**Setting pressure to reach a chosen volume per atom in AlNi (CsCl type)**

The aim is to find the pressure at which AlNi (CsCl type) attains a volume per atom of 10.8 Å³ (tolerance 0.1 Å³). Calculations with LDA in SIESTA are used to answer this. The admissible settings are limited to 0, 2.5, 5 and 10 GPa.

A first calculation is made at 5 GPa, with the result 11.1 Å³. At this stage the result is too high. It is known that pressure lowers the volume per atom. The search therefore moves to 10 GPa, where the value is 10.8 Å³. This lies within the tolerance, and the search ends here.